Runs with PBE+D3(BJ) in Quantum ESPRESSO were used to locate the biaxial strain in the (001) plane at which the Fermi velocity of CdTe (rock salt) equals 6.7 ×10⁵ m/s to within 0.1 ×10⁵ m/s. We can run the calculations at -4.5, -3, -1.5 and 0 % and at no other setting.

The first run, at 0 %, gives 5.7 ×10⁵ m/s. The opening run was at the limit of the settings and gave too low a value. All other settings are therefore on the same side, and -3 % came next. It returned 6.1 ×10⁵ m/s.

The direction was right, but the step was too small. Going further to -4.5 % gives 6.8 ×10⁵ m/s. That result is within the tolerance of the target, which ends the search. Between the calculated points, 6.7 ×10⁵ m/s would be hit at about -4.29 %.